Among 10 crystals that contain gallium, the aim was a shear modulus of 16.65 GPa to within 0.90 GPa. Each candidate was calculated in turn with SevenNet-0 in SevenNet.

Each candidate's formation energy, taken from earlier calculations, is given in the table.

| candidate | structure | formation energy (eV/atom) |
|---|---|---|
| YGaN2 | P4/mmm | −0.8219 |
| Al2Ga2Sb3P | Pm | −0.2125 |
| GaIn3Sb4 | P-43m | −0.1186 |
| Al5GaAs2N4 | P31m | −0.6181 |
| Ga2In3Sb2As3 | R3m | −0.1907 |
| GaIn2Sb3 | Imm2 | −0.1208 |
| Ga5SbAs2P2 | R3m | −0.3097 |
| Ga3BP4 | P-43m | −0.3138 |
| GaIn6As7 | R3m | −0.2356 |
| GaWS4 | C2/m | −0.4960 |

For crystals that contain gallium, a higher formation energy had mostly come with a lower shear modulus in earlier results, so the search followed that trend. The search began with Al2Ga2Sb3P, at 18.64 GPa. Too high: the next choice was Ga2In3Sb2As3, whose formation energy was higher at −0.1907 eV/atom. The result was 16.46 GPa. With this result the crystal was identified, and the search was complete.